This part records a search among 11 crystals of three elements for a band gap of 1.3 eV, within 0.1 eV. Each candidate was calculated on its own with revPBE in GPAW. Here are the candidates with their mean atomic mass, which I had before the search.

| candidate | structure | mean atomic mass (u) |
|---|---|---|
| AlBAs2 | P-4m2 | 46.9 |
| GaAlP2 | P3m1 | 39.7 |
| KNbO3 | R3m | 36.0 |
| ZrWC2 | P-6m2 | 74.8 |
| Ni2PdSn | F-43m | 85.6 |
| AlInBi2 | P-4m2 | 139.9 |
| ZnCdTe2 | P-4m2 | 108.2 |
| BiHS | P4/nmm | 80.7 |
| CaSnO3 | cubic perovskite | 41.4 |
| AlCu2Ag | F-43m | 65.5 |
| BaRuO3 | cubic perovskite | 57.3 |

For crystals of three elements, the earlier data suggest a pattern: the mean atomic mass and the band gap mostly move in opposite directions. So when I needed a smaller band gap, I looked at candidates with a higher mean atomic mass.

1. I calculated BaRuO3 first. The result was 0.0 eV.
2. That is too low, so I moved to a crystal with a lower mean atomic mass: KNbO3, at 36.0 u. It gave 2.8 eV.
3. From a linear estimate through the last two results, the target lies near a mean atomic mass of 47.4 u. The closest remaining candidate is AlBAs2, at 46.9 u. It gave 0.6 eV.
4. The last two results place the target at a mean atomic mass of about 43.4 u on a straight line. Nearest among the remaining crystals is CaSnO3 (41.4 u), which gave 1.3 eV.

That matches the target of 1.3 eV within the tolerance, which makes this crystal the one sought. The search took four runs.